Here it is shown how the share of Pd replaced by Pt can be found at which the density of Pd2SiGe (Pmn2_1) equals 11.474 g/cm³ to within 0.200 g/cm³. Each run is a calculation with PET-OMAD-S in UPET. Calculations can be run only at the following settings: 0, 37.5, 62.5, 75 and 100 %.

The search is started at 0 %, where 8.589 g/cm³ is obtained. A value that is too low was found at the first setting, which lies at the edge of the available range. All remaining candidates are on one side of it. 62.5 % is therefore chosen, and the result is 11.444 g/cm³. The result is close enough to the target, 11.474 g/cm³, and no further runs are needed. In total, two runs were made.